Which of the crystals of space group Pmc2_1 had the wanted band gap

We looked among 8 crystals of space group Pmc2_1 for one whose band gap came to 0.66 eV, within 0.08 eV, calculating one candidate after another with r2SCAN+D3(BJ) in VASP.

For each candidate, the formation energy was known from previous calculations. These values are collected in the following table.

```
candidate  formation energy (eV/atom)
Bi2SeSCl2                       -0.81
ReMoP2I2                        -0.01
WMoP2I2                         -0.03
SbAs3Se6                        -0.14
Al2PN                           -1.02
BaPbO2                          -2.12
SbAsS2I2                        -0.42
B2PN                            -0.47
```

This rule held for crystals of space group Pmc2_1 in earlier results: those with a higher formation energy mostly had a smaller band gap. It shaped the order of the search.

1. B2PN was calculated first. Its band gap came to 1.19 eV.
2. The value was too high, pointing to a higher formation energy. The next candidate, WMoP2I2 with -0.03 eV/atom, gave 0.00 eV.
3. The last two points, on a straight line, placed the target at a formation energy of about -0.27 eV/atom. Among those left, SbAs3Se6 with -0.14 eV/atom came closest. Its result was 0.61 eV.

This crystal met the target, and the search ended there.